Determination of the biaxial strain in the (001) plane at which Mo3P (I-42m) attains a specified volume per atom

For Mo3P (I-42m), the biaxial strain in the (001) plane is to be found at which the volume per atom equals 14.22 Å³ within 0.01 Å³. Runs are made with PET-OMAD-S in UPET 0.3.1. Runs are limited to the following settings: -0.5, 0, +0.5 and +1 %.

The first run, at -0.5 %, gives 14.18 Å³. A value that is too low has been obtained up to this point. Given that stretching a crystal usually gives it more volume, the next run is made at 0 %. The result is 14.25 Å³. Between the neighbouring settings -0.5 % and 0 % no further setting is available, and the target of 14.22 Å³ falls between their results. Neither result is within the tolerance. The best approximation is 14.25 Å³, obtained at 0 %. By interpolation along a straight line, the target would be reached at about -0.21 %.